Using Quantum ESPRESSO with PBEsol, we look for the thickness of a film with (010) faces at which the band gap of ZnCd3Se4 (Cm) comes to 1.479 eV, to within 0.040 eV. Sampling is restricted to 4.2, 6.3, 8.4 and 10.5 Å, with nothing in between.

At 8.4 Å, the first run gives 1.628 eV. That is too high, and one run does not show which way to go, so a second run follows at 6.3 Å. It gives 1.821 eV. Wrong direction. Turning to the other side, a run at 10.5 Å gives 1.454 eV. This falls within the tolerance, so the search for 1.479 eV ends with three runs.